## Biaxial strain in the (100) plane and the in-plane stress of Ba2HfTiO6 (P4/mmm)

Search for the biaxial strain in the (100) plane that brings the in-plane stress of Ba2HfTiO6 (P4/mmm) to -3.148 GPa, within 0.600 GPa. The values are calculated with PBEsol in the unnamed code. Only the following settings are available: -1.6, -0.8, +0.8 and +1.6 %.

The first run is at +0.8 %. It gives 2.761 GPa.
Because more stretching needs more tensile stress and the current value is too high, the next setting to try is -1.6 %. This yields -6.130 GPa.
Draw a straight line through the last two results. It meets the target at roughly -0.80 %. Next run: -0.8 %, giving -2.959 GPa.
The run at -0.8 % gives -2.959 GPa. This meets the target of -3.148 GPa. The search took three runs.

The table lists all runs described above, in the order they were made.

| strain (%) | in-plane stress (GPa) |
|---|---|
| 0.8 | 2.761 |
| -1.6 | -6.130 |
| -0.8 | -2.959 |